We look for the biaxial strain in the (0001) plane that gives NbMoCN (P3m1) a volume per atom of 10.94 Å³, to within 0.04 Å³, using PBE in Quantum ESPRESSO 7.5. We can run the calculations only at -2.4, -1.2, 0, +1.2 and +2.4 %.

First run at 0 %: 10.76 Å³. We know that stretching a crystal usually gives it more volume. With the value too low, the next setting is +1.2 %, and it returns 10.96 Å³. That is within the tolerance. The search takes two runs in total.